# Search over biaxial strain in the (010) plane for a set volume per atom in Ti2W3 (Fmmm)

The aim is to find the biaxial strain in the (010) plane at which the volume per atom of Ti2W3 (Fmmm) reaches 16.15 Å³, to within 0.03 Å³. Calculations with EAM in LAMMPS are used for this. No settings other than -2.25, -1.5, -0.75 and 0 % are available for calculation.

First run: 16.07 Å³ at -2.25 %. The value so far is too low. Since stretching a crystal usually gives it more volume, the next setting is -1.5 %, which gives 16.24 Å³. Neither -2.25 % nor -1.5 %, adjacent among the available settings, lands within the tolerance of the target value, though 16.15 Å³ lies between their results. Closest: -2.25 %, giving 16.07 Å³. Interpolating linearly gives roughly -1.90 %.